Which of 16 films with (110) faces has a net spin moment per atom of 1.14 μB, within 0.08 μB? To find out, we calculate the net spin moment per atom of one candidate after another with LDA in Quantum ESPRESSO. Previous calculations have established the density of states near the Fermi level of each candidate. These values are collected here.

```
candidate       crystal structure                     film  DOS within 0.2 eV of the Fermi level (states/eV per atom)
FeNi2Pt(110)                 Pmmm                    8.3 Å                                                       1.13
Cd3NiO4(110)                    –  14 Å, Ni at the surface                                                       0.33
MnS(110)                rock salt                   10.1 Å                                                       0.85
MnRh(110)               CsCl type                    8.4 Å                                                       1.12
MnNi2Sb(110)              Heusler                    8.3 Å                                                       0.62
Co(110)                       fcc                    7.4 Å                                                       1.03
MnCrGe2(110)              Heusler                    8.2 Å                                                       0.86
MnFe2Si(110)              Heusler                    7.7 Å                                                       0.97
ZnNi2O3(110)                    –   9 Å, Zn at the surface                                                       0.79
MnGa(110)                  P4/mmm                    9.4 Å                                                       0.68
CoCuAg(110)                  I4mm                    7.4 Å                                                       0.95
Mg3Ni2O5(110)                   –   8 Å, Ni at the surface                                                       0.39
VAlFeCo(110)                F-43m                    7.9 Å                                                       0.79
Fe2CoNiB2(110)               Fmm2                    5.3 Å                                                       0.86
TiMnCo2(110)              Heusler                    4.0 Å                                                       1.14
MnFe2Ni(110)               P4/mmm                    3.4 Å                                                       1.59
```

Among films with (110) faces, a higher density of states near the Fermi level has mostly gone together with a larger net spin moment per atom in earlier results. The search uses this as a guide. A first calculation, for ZnNi2O3(110), yields 0.00 μB. To bring the value up, we go to a higher density of states near the Fermi level. The candidate FeNi2Pt(110), at 1.13 states/eV per atom, gives 1.11 μB. This crystal therefore meets the requirement, which completes the search.